Using PBE in VASP, we calculate the density of 13 crystals of space group P4/mmm one by one until one comes within 0.3 g/cm³ of 8.9 g/cm³.

For each candidate the mean atomic mass is already available:

```
candidate  mean atomic mass (u)
Cu2H3                      26.0
SiBN                       17.6
Sb2Se                     107.5
Sm3Ta                     158.0
NiPt                      126.9
Cu5SnO2                    58.6
CeHf3O8                    67.0
Al6Co5Ni                   42.9
SmHf2H                    127.1
RbGeN                      57.4
Ti2Si3                     36.0
Si3B2C2                    18.6
Nb3C5                      42.3
```

Among crystals of space group P4/mmm, a higher mean atomic mass has mostly gone together with a higher density in earlier results, which helps guide the choice here.

We start with Si3B2C2, which gives 2.2 g/cm³. Since that falls short, we go for a higher mean atomic mass. Sb2Se, with a mean atomic mass of 107.5 u, gives 6.7 g/cm³. A linear estimate from the last two results points to a mean atomic mass of roughly 151.0 u. The closest remaining candidate is Sm3Ta, at 158.0 u, which gives 9.0 g/cm³. The result falls inside the tolerance, so this crystal is the one we were after.